The aim is to find, among 12 crystals that contain magnesium, one with a mean nearest-neighbour distance of 1.794 Å (tolerance 0.040 Å). Each candidate is calculated in turn with PBE+D3(BJ) in GPAW. For guidance, the known mean atomic mass of every candidate is listed below.

| candidate | mean atomic mass (u) |
|---|---|
| BaMg2P2 (P-3m1) | 49.6 |
| MgGa2O4 (spinel) | 32.5 |
| Mg2ZnSi3N6 (Cm) | 23.5 |
| MgHg2Te3 (P3m1) | 134.7 |
| MgSnO2 (Pmm2) | 43.8 |
| Mg4SiSnO8 (F-43m) | 26.6 |
| MgBr2 (CdI2 type) | 61.4 |
| MgSn3O4 (Amm2) | 55.6 |
| BaMg2As2 (P-3m1) | 67.2 |
| MgSe (wurtzite) | 51.6 |
| MgCdS2 (R-3m) | 50.2 |
| Mg2BiBr (R3m) | 84.4 |

Previous results for crystals that contain magnesium say that a higher mean atomic mass mostly means a larger mean nearest-neighbour distance, at least within this group. The search relies on that.

The calculated mean nearest-neighbour distance of MgSnO2, the first candidate, is 2.052 Å. That is above target. Next is Mg2ZnSi3N6, with a lower mean atomic mass of 23.5 u. Result: 1.784 Å. That is close enough to 1.794 Å to be within the tolerance, so this crystal is the one sought.